The question is at which biaxial strain in the (001) plane the effective hole mass of Mo4TeSe7 (Pm) reaches 0.95 mₑ, within 0.01 mₑ. This is answered by calculations with r2SCAN+rVV10 in VASP 6.6.1. Geometries were taken from a previous relaxation with PBE+D3(BJ). Calculations can be carried out at 0, +1.5, +3 and +4.5 % only.

Starting at +1.5 %, the result is 0.83 mₑ. This is too low, and from one run the direction to go is not known, so a second run is made at +3 %. It gives 0.76 mₑ. The linear estimate based on the last two points is about -1.1 %. Since 0 % is the nearest setting that can be used, it was run next and yields 0.95 mₑ. This falls within the tolerance, so the search is complete after three runs.